The aim is to find the pressure that brings the lattice parameter a of TiMoSiC (R3m) to 3.037 Å with a tolerance of 0.002 Å. Calculations are carried out at the r2SCAN level in VASP. Runs are available exclusively at 0, 1.5, 3 and 6 GPa, and no intermediate settings were examined.

The search begins at 0 GPa, where the value is 3.073 Å.

The result to date is too high. It is established that pressure usually shortens the lattice parameters, so the search continues with 3 GPa, for which a value of 3.054 Å is obtained.

A linear estimate from the two latest runs gives approximately 5.7 GPa. Running at the nearest available setting, 6 GPa, yields 3.036 Å.

This value meets the target within the tolerance, and no further calculations are required.